### Crystals that contain aluminium: selection by maximum zone-centre phonon frequency without LO shift

This section searches 11 crystals that contain aluminium for a crystal with a maximum zone-centre phonon frequency without LO shift of 499.51 cm⁻¹, allowing a deviation of 20.00 cm⁻¹. Calculations with PET-OMat-S in UPET 0.3.1 are carried out for one candidate after another.

From earlier calculations, the mean nearest-neighbour distance is known for every candidate. The values are shown below.

<table>
<tr><th>candidate</th><th>structure</th><th>mean nearest-neighbour distance (Å)</th></tr>
<tr><td>Al3Ru2W3</td><td>Pmm2</td><td>2.6482</td></tr>
<tr><td>Al10CoMo</td><td>R-3</td><td>2.6918</td></tr>
<tr><td>La6AlSn</td><td>P4/mmm</td><td>3.5264</td></tr>
<tr><td>Al5Ga2N7</td><td>R3m</td><td>1.9108</td></tr>
<tr><td>Al3CoPtIr</td><td>P4mm</td><td>2.5607</td></tr>
<tr><td>Al2Cd3Pd3</td><td>Pmm2</td><td>2.7922</td></tr>
<tr><td>NaAlSi</td><td>P4/nmm</td><td>2.7646</td></tr>
<tr><td>La2VAlO6</td><td>P4/mmm</td><td>2.0727</td></tr>
<tr><td>Ta3Mn3Al2</td><td>R3m</td><td>2.5803</td></tr>
<tr><td>TiAl3Ru2</td><td>Pmmm</td><td>2.5872</td></tr>
<tr><td>ZnAl4As4Se</td><td>R3m</td><td>2.4596</td></tr>
</table>

Earlier results for crystals that contain aluminium indicate that the mean nearest-neighbour distance and the maximum zone-centre phonon frequency without LO shift mostly move in opposite directions. Candidates with a larger mean nearest-neighbour distance are therefore expected to have a lower maximum zone-centre phonon frequency without LO shift. The first calculation is made for La6AlSn and yields 164.18 cm⁻¹. The value falls short of the target. The next choice is NaAlSi, which has a smaller mean nearest-neighbour distance of 2.7646 Å, and the calculation gives 374.03 cm⁻¹. From the last two results, a linear estimate puts the target at a mean nearest-neighbour distance of about 2.3091 Å. The best match among the remaining candidates is ZnAl4As4Se, with 2.4596 Å. It gives 379.87 cm⁻¹. Because the last result is too low, the search moves to a crystal with a smaller mean nearest-neighbour distance, namely La2VAlO6 (2.0727 Å). The result is 702.50 cm⁻¹. The interval from 2.0727 Å to 2.4596 Å is where, according to the results and the guiding rule, the mean nearest-neighbour distance of the wanted crystal should lie. None of the candidates not yet computed falls inside it, and the search therefore ended without a result. Its closest approach was ZnAl4As4Se, at 379.87 cm⁻¹.